One candidate at a time, the ionisation energy is calculated with HSE06 in VASP until one of 8 sheets that contain oxygen gives 5.923 eV within 0.100 eV. Before these calculations, each structure was relaxed with LDA. Band gap of each candidate, from earlier calculations:

| candidate | band gap (eV) |
|---|---|
| ZnO | 2.25 |
| SnO | 3.23 |
| ZrSnO4 | 4.45 |
| TiO2 | 4.45 |
| ZrO2 | 6.37 |
| PbO | 3.67 |
| MgO | 4.30 |
| CrClO | 3.43 |

The choice of candidate relies on earlier results for sheets that contain oxygen, in which a larger band gap mostly came with a higher ionisation energy.

Run 1: ZnO. Result 4.910 eV. A larger band gap should raise the result. Candidate CrClO (3.43 eV) gives 7.405 eV. A smaller band gap should lower the result. Candidate SnO (3.23 eV) gives 5.952 eV. That matches the target within tolerance. The search ends with this crystal.